Question: at which thickness of a hydrogen-capped film with (110) faces does the ionisation energy of SnC (zinc blende) reach 4.491 eV, within 0.030 eV? Calculations with WC in SIESTA are used to find out. All calculations start from structures relaxed with PBE. Calculations are limited to 3.6, 5.4, 7.2 and 9 Å.

Starting at 7.2 Å, the calculation gives 4.546 eV. Too high so far, and one run does not show which way to go. A second run at 5.4 Å gives 4.664 eV. That step made things worse, so the search turns round to 9 Å. Result: 4.476 eV. Target reached, and the search ends after three runs.